A search for a set net spin moment per atom across crystals of two elements

Goal: pick, from 11 crystals of two elements, a crystal with a net spin moment per atom of 0.565 μB within 0.060 μB. The net spin moment per atom comes from WC runs in Quantum ESPRESSO, one candidate at a time.

Earlier calculations give the density of states near the Fermi level of each candidate, as listed below.

\begin{tabular}{lrr}
\hline
candidate & structure & DOS within 0.2 eV of the Fermi level (states/eV per atom) \\
\hline
MnNi3 & Cu3Au type & 1.04 \\
FeO & rock salt & 0.62 \\
Ni2Pd & CdI2 type & 1.67 \\
CoPt & R-3m & 1.01 \\
MnAu & CsCl type & 0.60 \\
FeN & rock salt & 1.23 \\
NiPt & R-3m & 1.47 \\
MnNi & CsCl type & 0.76 \\
VSe & rock salt & 1.46 \\
FeRh & CsCl type & 0.95 \\
Ni2Pt & CdI2 type & 1.56 \\
\hline
\end{tabular}

Earlier results for crystals of two elements show that a higher density of states near the Fermi level mostly goes with a smaller net spin moment per atom. This guides the choice of the next candidate. The search begins with VSe. Its net spin moment per atom comes out at 1.379 μB. To bring the value down, we pick a crystal with a higher density of states near the Fermi level, Ni2Pd at 1.67 states/eV per atom. It gives 0.552 μB. Ni2Pd meets the target with 0.552 μB, after two runs.